Target net spin moment per atom for MnAl2Co (P4/mmm): a search over the share of Al replaced by In

At which share of Al replaced by In does the net spin moment per atom of MnAl2Co (P4/mmm) come to 0.801 μB, within 0.060 μB? I answered this with calculations using PBE in VASP. Only 0, 25, 50, 75 and 100 % can be used as settings.

A first run at 75 % results in 0.940 μB. This is above the target, and a single run does not show which way to go, so I made a second run at 25 %. It gives 0.375 μB. With the target between the values at 25 % and 75 %, I chose 50 %, which lies between these settings, and obtained 0.633 μB. The search ends without a setting inside the tolerance. Settings 50 % and 75 % are neighbours and bracket the target of 0.801 μB, yet both miss it. I report 75 % as the closest, giving 0.940 μB, and a linear interpolation between 50 % and 75 % places the target at roughly 64 %.